### Screening crystals of two elements for a given mean nearest-neighbour distance

Which of 13 crystals of two elements has a mean nearest-neighbour distance of 2.21 Å, within 0.04 Å? We answer this by calculating the mean nearest-neighbour distance of one candidate after another with LDA in ABINIT 10.8.3.

The mean atomic mass, known beforehand for all candidates, is given in the table below.

```json
[
  {"candidate": "CrC", "structure": "WC type", "mean atomic mass (u)": 32.00},
  {"candidate": "ZrS2", "structure": "P4_2/nmc", "mean atomic mass (u)": 51.78},
  {"candidate": "Ti3Ir", "structure": "Pm-3n", "mean atomic mass (u)": 83.96},
  {"candidate": "WP2", "structure": "I4/mmm", "mean atomic mass (u)": 81.93},
  {"candidate": "NiRu3", "structure": "P-6m2", "mean atomic mass (u)": 90.48},
  {"candidate": "NbC", "structure": "rock salt", "mean atomic mass (u)": 52.46},
  {"candidate": "VSi2", "structure": "P6_222", "mean atomic mass (u)": 35.70},
  {"candidate": "Na2S", "structure": "antifluorite", "mean atomic mass (u)": 26.01},
  {"candidate": "Ga2O3", "structure": "R-3c", "mean atomic mass (u)": 37.49},
  {"candidate": "TiO2", "structure": "rutile", "mean atomic mass (u)": 26.62},
  {"candidate": "CsCl", "structure": "CsCl type", "mean atomic mass (u)": 84.18},
  {"candidate": "YAs", "structure": "rock salt", "mean atomic mass (u)": 81.91},
  {"candidate": "TaIr3", "structure": "Cu3Au type", "mean atomic mass (u)": 189.40}
]
```

Among crystals of two elements, a higher mean atomic mass mostly goes with a larger mean nearest-neighbour distance, according to earlier results. The search uses this trend. The calculation begins with TiO2 and yields 1.93 Å. This is below the target, so a crystal with a higher mean atomic mass is next: NbC, with 52.46 u. It gives 2.21 Å. The value for NbC, 2.21 Å, meets the target of 2.21 Å after two runs.